Using PBE in VASP 6.6.1, the strain along [100] under uniaxial stress is varied until the minimum direct gap of AlGaIn2N4 (Cm) lies within 0.005 eV of 0.750 eV. The available settings were limited to 0, +0.75, +1.5 and +2.25 %.

With the setting at +1.5 %, the first result is 0.676 eV. Since the value is below the target and a single run gives no direction, a second run follows at +0.75 %, giving 0.712 eV. From a linear estimate through the last two runs, the target lies near -0.04 %, so the next run is at 0 %, the closest setting available. It gives 0.748 eV. This is within the tolerance, and the search ends after three runs.